### Dependence of the change in volume per atom of AlGa3P4 (Amm2) on pressure

We searched for the pressure at which the change in volume per atom of AlGa3P4 (Amm2) equals -4.685 % to within 0.200 %. All runs used PBEsol as implemented in ABINIT. The calculations are limited to 1.5, 3, 4.5 and 6 GPa.

A first calculation at 3 GPa yielded -3.216 %. Since one run alone gives no direction and the value was too high, a second run followed at 6 GPa. It yielded -5.965 %. A straight line through the last two runs reaches the target at about 4.6 GPa. The nearest available setting is 4.5 GPa, which gave -4.639 %. This lies within the tolerance of the target value. No further runs are needed.

The table that follows reports each run in the order of calculation.

```
pressure (GPa)  change in volume (%)
3                             -3.216
6                             -5.965
4.5                           -4.639
```